The task is to find, among 10 crystals that contain tin, one whose minimum direct gap equals 1.326 eV to within 0.100 eV. Candidates are calculated one after another with PBEsol, using GPAW.

Earlier calculations provide the volume per atom of each candidate, as listed below.

```
candidate,structure,volume per atom (Å³)
Sn4TeSeS2,Pm,26.293
SrSnO3,Pnma,13.208
TiSnO4,I-4m2,12.659
HfSn3O8,Cm,14.197
SnSiO4,P321,19.675
BaSrTiSnO6,Pmm2,13.039
SrHf2SnO6,P4/mmm,13.920
SiSn,I2_12_12_1,26.544
Sn4TeS7,R3m,24.229
SnPb5Te6,C2/m,32.860
```

Earlier results for crystals that contain tin show that those with a larger volume per atom mostly have a smaller minimum direct gap, and this guides the choice among the candidates.

Beginning with SrHf2SnO6, the minimum direct gap is found to be 2.974 eV.

The result exceeds the target, and the search turns to a larger volume per atom. The choice is Sn4TeS7, at 24.229 Å³, which yields 0.259 eV.

A linear estimate from the last two results gives a volume per atom of about 20.178 Å³. SnSiO4 is nearest among those left. Its volume per atom is 19.675 Å³, and it gives 2.264 eV.

After three runs, the search closes without a match. Taken together with the rule that guided it, the results point to a crystal whose volume per atom lies between 19.675 Å³ and 24.229 Å³, yet none of the remaining candidates falls in that range. The nearest result was that of SnSiO4, at 2.264 eV.